We look among 10 films that contain antimony for one with a surface energy of 0.345 J/m², within 0.030 J/m². Each candidate is calculated separately with PBEsol in Quantum ESPRESSO.

The mean nearest-neighbour distance of every candidate is already known from previous calculations. The values are collected here:

```json
[
  {"candidate": "GaInSbN(11-20)", "crystal structure": "P3m1", "film": "3.9 Å", "mean nearest-neighbour distance (Å)": 2.08},
  {"candidate": "NaSbO3(11-20)", "crystal structure": "R-3", "film": "5.3 Å", "mean nearest-neighbour distance (Å)": 2.00},
  {"candidate": "Ca4SbAsO(100)", "crystal structure": "I4mm", "film": "6.8 Å", "mean nearest-neighbour distance (Å)": 2.54},
  {"candidate": "In2SbP(11-20)", "crystal structure": "R-3m", "film": "7.9 Å", "mean nearest-neighbour distance (Å)": 2.72},
  {"candidate": "GaSb(110)", "crystal structure": "zinc blende", "film": "6.5 Å", "mean nearest-neighbour distance (Å)": 2.64},
  {"candidate": "AlIn2Sb3(100)", "crystal structure": "I-4m2", "film": "6.8 Å", "mean nearest-neighbour distance (Å)": 2.75},
  {"candidate": "KHgSb(11-20)", "crystal structure": "P6_3/mmc", "film": "9.6 Å", "mean nearest-neighbour distance (Å)": 2.94},
  {"candidate": "Bi3SbTe4Se2(010)", "crystal structure": "Cm", "film": "4.3 Å", "mean nearest-neighbour distance (Å)": 2.74},
  {"candidate": "GaNi2Sb(100)", "crystal structure": "Pmn2_1", "film": "3.7 Å", "mean nearest-neighbour distance (Å)": 2.39},
  {"candidate": "Rb3Sb(0001)", "crystal structure": "P6_3/mmc", "film": "11.1 Å", "mean nearest-neighbour distance (Å)": 3.68}
]
```

What we know from films that contain antimony is that a larger mean nearest-neighbour distance tends to come with a lower surface energy. The choice of candidates follows from this. For Rb3Sb(0001), the first crystal we calculate, the surface energy is 0.175 J/m². With the value too low, the next choice is KHgSb(11-20), which has a smaller mean nearest-neighbour distance of 2.94 Å and gives 0.366 J/m². This is the crystal that meets the target of 0.345 J/m², so the search is complete.